## Setting pressure to reach a chosen Fermi velocity in Na3In (I4/mmm)

At which pressure does the Fermi velocity of Na3In (I4/mmm) reach 6.275 ×10⁵ m/s, within 0.030 ×10⁵ m/s? This is determined here through PBEsol calculations in Quantum ESPRESSO. Only the settings 0, 2, 4 and 6 GPa are accessible to the calculations.

A first calculation is made at 0 GPa, with the result 5.797 ×10⁵ m/s. An extreme setting was used for the first run, and the resulting value fell short of the target. The remaining settings all lie on one side of it. Of these, 2 GPa came next and gave 6.087 ×10⁵ m/s. From the last two runs, a linear estimate puts the target at approximately 3.3 GPa. The nearest setting that can be used is 4 GPa, which gives 6.265 ×10⁵ m/s. The value is sufficiently close to the target of 6.275 ×10⁵ m/s, and the search is complete after three runs.